At which share of S replaced by Se does the volume per atom of LiAlS2 (R3m) come to 21.39 Å³, within 0.20 Å³? Calculations with PBE in GPAW answer this. For this exercise, the available settings are limited to 0, 25, 75 and 100 %.

A first calculation at 0 % yields 20.27 Å³. Since the starting setting was an extreme one and its result came out too low, the search can only move in one direction. Trying 75 % gives 23.03 Å³. Drawing a straight line through the last two results gives an estimate of about 30 %. We run at 25 %, the nearest available setting, and get 21.32 Å³. The target of 21.39 Å³ is now met within the tolerance, and the search is complete.